A target formation energy in crystals of space group P6/mmm that contain zinc

Out of 15 crystals of space group P6/mmm that contain zinc, we want the one with a formation energy of -0.159 eV/atom, give or take 0.010 eV/atom. Each candidate gets its own PBEsol run in VASP.

Here is what earlier calculations give for the volume per atom of each candidate.

| candidate | volume per atom (Å³) |
|---|---|
| SrZn2Cu3 | 16.35 |
| Hf4Zn3 | 17.71 |
| LiZn2 | 14.34 |
| LiZnC12 | 11.71 |
| ScZn5 | 15.43 |
| Li2Zn | 14.76 |
| CeZn2 | 19.10 |
| YZn5 | 16.25 |
| LaZn3Pt2 | 17.70 |
| ThZn2 | 20.68 |
| CaZn2 | 20.88 |
| Mn3ZnGe2 | 14.43 |
| CaZn5 | 16.81 |
| CaZn3Cu2 | 15.88 |
| LaZn5 | 17.42 |

For crystals of space group P6/mmm that contain zinc, a larger volume per atom mostly goes with a lower formation energy. That is what earlier results show. So it guides our choice.

1. We start with CaZn5. Its formation energy comes out at -0.230 eV/atom.
2. Below target. Next is CaZn3Cu2, whose volume per atom is smaller, at 15.88 Å³. We get -0.213 eV/atom.
3. Too low. So next we want a smaller volume per atom. That's ScZn5, at 15.43 Å³. It gives -0.226 eV/atom.
4. The rule of thumb didn't hold for ScZn5. Its result is further from the target. The volume per atom alone doesn't decide it. We carry on. Since the result is too low, LiZn2 is chosen next for its smaller volume per atom of 14.34 Å³. The result is -0.158 eV/atom.

Target met. LiZn2 gives -0.158 eV/atom, after four runs in total.